The question addressed here is which shear strain between [001] and [110] gives Ba2TaFeO6 (P4/mmm) a mean nearest-neighbour distance of 2.1158 Å, with a tolerance of 0.0004 Å. The answer is obtained from LDA calculations in VASP 6.6.1. Runs can be carried out at 0, +1.5, +3 and +4.5 % only.

The search begins at 0 %, where the result is 2.1213 Å.

At the extreme setting used first, the computed value is too high. The remaining settings lie on a single side, and +3 % is taken next. It gives 2.1158 Å.

This value agrees with the target of 2.1158 Å within the tolerance, so no further run is required.